## Finding the strain along [001] under uniaxial stress that gives ZrTi3Si4Ge4 (C2) a chosen uniaxial stress

At which strain along [001] under uniaxial stress does the uniaxial stress of ZrTi3Si4Ge4 (C2) reach 2.39 GPa, within 0.30 GPa? Calculations with PET-MAD-S 1.6 in UPET answer this. Runs can be made at -1, -0.5, +0.5 and +1 % only.

A first calculation at +0.5 % yields 1.20 GPa.

The result so far was too low. Since more stretching needs more tensile stress, the next run used +1 %. It gave 2.38 GPa. The value is within the tolerance of the target, so the search stopped.